We determine, through calculations with PBEsol in Quantum ESPRESSO, the share of Te replaced by S at which the transverse speed of sound of BeTe (zinc blende) equals 4.11 km/s within 0.10 km/s. Runs were possible at 0, 25, 50, 75 and 100 % and at no other settings, which limits the question to these points.

Starting at 0 %, the calculation returns 2.83 km/s. With the first run at a limit of the range and its value too low, the search could move in one direction only. It turned next to 25 %, and the result was 3.12 km/s. Since the last change was in the right direction but too small, we go further to 50 % and obtain 3.51 km/s. Following a linear estimate of about 88 % from the last two runs, we take the closest available setting, 100 %, which gives 5.24 km/s. Drawing a straight line through the last two results places the target near 67 %. The run at 75 %, the nearest possible setting, gives 4.13 km/s. The value is therefore acceptable, and the search concludes after five runs in total.